**A search among crystals of space group C2/m that contain oxygen for a given band gap**

It is asked which of 14 crystals of space group C2/m that contain oxygen has a band gap of 4.919 eV, within 0.200 eV. The band gap is calculated with r2SCAN+rVV10 in VASP for one candidate at a time. Prior to these calculations, the structures had been relaxed with PBE. For all candidates the mean atomic mass is known in advance. The values are given in the following table.

<table>
<tr><th>candidate</th><th>mean atomic mass (u)</th></tr>
<tr><td>TiV2WO8</td><td>38.5</td></tr>
<tr><td>Sr2RuSnO6</td><td>49.1</td></tr>
<tr><td>Sr2MgB2O6</td><td>28.8</td></tr>
<tr><td>Ca2TiTeO6</td><td>35.2</td></tr>
<tr><td>GaInO3</td><td>46.5</td></tr>
<tr><td>Sr2TiSnO6</td><td>43.8</td></tr>
<tr><td>Sc2Si2O7</td><td>23.5</td></tr>
<tr><td>ZrTi3S2O6</td><td>32.9</td></tr>
<tr><td>Sr2HfRuO6</td><td>55.1</td></tr>
<tr><td>Si3GeO8</td><td>23.7</td></tr>
<tr><td>HfRuPb2O6</td><td>79.0</td></tr>
<tr><td>Hf3SnO8</td><td>65.2</td></tr>
<tr><td>In3Ag5O4</td><td>79.0</td></tr>
<tr><td>Ba2TaBiO6</td><td>76.1</td></tr>
</table>

Among crystals of space group C2/m that contain oxygen, earlier results indicate that the band gap is mostly smaller where the mean atomic mass is higher. The candidates are selected with this in mind. As the first candidate, Si3GeO8 is taken. Its band gap comes out as 4.314 eV. The value is too low. The next candidate is therefore Sc2Si2O7, whose mean atomic mass is lower, at 23.5 u, and for which 4.864 eV is obtained. With this, the crystal that was sought has been found.